### Finding the strain along [110] under uniaxial stress at which GaP (zinc blende) reaches a target transverse strain

For GaP (zinc blende), which strain along [110] under uniaxial stress brings the transverse strain to 0.21 %, within 0.04 %? We calculate it with r2SCAN, using VASP. Any run has to use one of -2, -1, +1 and +2 %. Settings in between are not available.

Run one, at +1 %: -0.22 %. The value so far is too low. Since a crystal that is stretched in one direction usually shrinks across it, the next setting to try is -2 %, and it gives 0.43 %.

A straight line through the last two runs reaches the target at about -1.0 %. The nearest available setting is -1 %, and it gives 0.21 %. This is close enough to 0.21 %, within the tolerance. The search ends after three runs.